Calculations with PBE in CP2K 2026.2 were run on one candidate at a time to find which of 14 crystals that contain barium had a mean nearest-neighbour distance of 3.01 Å, within 0.04 Å. The table below gives the known mean atomic mass of each candidate.

```
candidate           mean atomic mass (u)
BaSrPt2P2 (P-3m1)                    113
BaZrAl2O6 (R32)                       38
Ba2RuSnO6 (P4/mmm)                    59
Ba2Hf2H3N3 (P-4m2)                    68
BaGaGeH (P3m1)                        70
Ba4Zn2Bi3Sb (Cm)                     143
BaPbSO (R3m)                          98
BaPbPI (Pmm2)                        126
BaSr3Pb4 (Cm)                        154
BaCaHf2O6 (Fm-3m)                     63
BaAl2 (P4/nmm)                        64
BaCaTi2O6 (R3m)                       37
Ba7SrZn4S12 (Pm)                      71
Ba2ZrTiO6 (P4/mmm)                    51
```

Among crystals that contain barium, a higher mean atomic mass had mostly gone with a larger mean nearest-neighbour distance in earlier results, and the choice was guided by this.

The first candidate was BaSrPt2P2, with a mean nearest-neighbour distance of 2.73 Å.

The result was below the target, so the next candidate had a higher mean atomic mass. This was Ba4Zn2Bi3Sb (143 u), which gave 3.10 Å.

A straight line through the last two results gave about 136 u for the mean atomic mass at the target. The candidate left closest to this was BaPbPI, at 126 u, and it gave 3.01 Å.

This crystal was accepted as the one sought, which ended the search.